The target is a volume per atom of 21.890 Å³ for LiGaSeS (I2_12_12_1), with a tolerance of 0.030 Å³, and the setting to be varied is the biaxial strain in the (001) plane. The calculations are done with HSE06 in the unnamed plane-wave code. It should be kept in mind that the runs are restricted to the settings -1.5, -0.75, 0, +0.75 and +1.5 %.

The initial run is made at −0.75 % and gives 21.498 Å³.

Stretching a crystal usually gives it more volume, as is known from physics. With the current value too low, this fixes the side on which the next setting lies, and 0 % was therefore run. Its result was 21.634 Å³.

By a linear estimate from the two most recent runs, the target lies at about +1.41 %. The calculation at the nearest available setting, +1.5 %, gives 21.882 Å³.

This result lies close enough to the target, so no further runs are needed.

Each of the runs mentioned above is listed in the table that follows, in the order of calculation.

| strain (%) | volume per atom (Å³) |
|---|---|
| −0.75 | 21.498 |
| 0 | 21.634 |
| 1.5 | 21.882 |